I want to find the share of Se replaced by S at which the ionisation energy of MoSe2 (single layer) reaches 5.355 eV, within 0.030 eV, using PBEsol calculations in PySCF. I used structures relaxed beforehand with PBE. Runs are possible at 0, 33.3, 66.7 and 100 % and at no other setting.

I started at 66.7 % and got 5.741 eV.

The value is above the target. To find out which way to move, I ran 0 %, which gives 5.366 eV.

That matches 5.355 eV within tolerance. Done.